This section searches 14 crystals of space group Amm2 for one with a formation energy of -0.4073 eV/atom within 0.1000 eV/atom. Each candidate's formation energy is calculated in turn with PBEsol, using GPAW. The table below lists the known mean atomic mass of each candidate.

| candidate | mean atomic mass (u) |
|---|---|
| ZrHfCo4Si3Ge | 66.2 |
| TaNb4P5 | 70.7 |
| Cu3Ag3Sn2 | 94.0 |
| Pb10Te3Se3S4 | 141.0 |
| Ti4Ta4CN7 | 64.1 |
| Sc3Cd2AgSn3 | 91.5 |
| HfTiNbVSi8 | 49.6 |
| CdCu4HgSn2Te8 | 114.1 |
| Cu4AgAu3Sn4 | 119.0 |
| ZrZn2Cu4GeS8 | 50.3 |
| AlFeBi2O6 | 59.7 |
| Sr2ScTaO6 | 49.7 |
| HfPbO3 | 86.7 |
| ZrNbFe2 | 74.0 |

The choice is guided by earlier results for crystals of space group Amm2, in which a higher mean atomic mass usually accompanies a higher formation energy.

HfTiNbVSi8 is taken first, and its formation energy is -0.5238 eV/atom.

Since the result is below the target, ZrZn2Cu4GeS8 is chosen next for its higher mean atomic mass of 50.3 u. Its result is -0.6482 eV/atom.

Contrary to expectation, ZrZn2Cu4GeS8 takes the value further from the target, which shows that the mean atomic mass does not determine everything. The search goes on. With the value below the target, a candidate with a higher mean atomic mass is needed, and AlFeBi2O6 (59.7 u) gives -1.6338 eV/atom.

With AlFeBi2O6 the value drifted away from the target instead of approaching it. This indicates that the mean atomic mass is not the whole story, and the search continues. With the value below the target, a candidate with a higher mean atomic mass is needed, and Cu3Ag3Sn2 (94.0 u) gives 0.0234 eV/atom.

A straight line through the two most recent results gives an estimated mean atomic mass of 85.1 u for the target. HfPbO3, whose mean atomic mass of 86.7 u is the nearest available, gives -2.5571 eV/atom.

Linear estimate from the last two results: mean atomic mass about 92.8 u. Closest remaining candidate: Sc3Cd2AgSn3, at 91.5 u. Result: -0.4187 eV/atom.

This crystal is therefore the one being looked for.